### Exercise: a search through crystals that contain cadmium for a chosen transverse speed of sound

The task is to find, among 12 crystals that contain cadmium, a crystal whose transverse speed of sound is 2.45 km/s within 0.04 km/s. We use PET-MAD-S 1.6+D3(BJ) in UPET and calculate one candidate after the other. The table below lists the mean nearest-neighbour distance for each candidate, taken from earlier calculations.

| candidate | structure | mean nearest-neighbour distance (Å) |
|---|---|---|
| ZnCd3Te3S | R3m | 2.56 |
| CdGeAs2 | I-42d | 2.48 |
| Ga2CdS4 | spinel | 2.46 |
| Zn2Cd4Te3S3 | C2 | 2.51 |
| V2CdO6 | Fm-3m | 1.93 |
| Mg2CdHg3Te6 | C2 | 2.80 |
| Cd6SeS5 | P3m1 | 2.54 |
| AlCdAgHgTe4 | I-4 | 2.69 |
| MgZnCd2Te4 | I-4 | 2.70 |
| Cd2CuAg3Ge2Te8 | C2 | 2.65 |
| Cd2SiGeAs4 | I-4 | 2.44 |
| Mg3CdSe2S2 | Cm | 2.48 |

For crystals that contain cadmium, a larger mean nearest-neighbour distance mostly goes with a lower transverse speed of sound, according to earlier results. This helps us decide which candidate to try.

Starting with Zn2Cd4Te3S3, we get a transverse speed of sound of 1.81 km/s. Since we are below the target, we move to a smaller mean nearest-neighbour distance and try Cd2SiGeAs4, with a mean nearest-neighbour distance of 2.44 Å. This gives 2.42 km/s. This lies within the tolerance of the target, so we have found our crystal.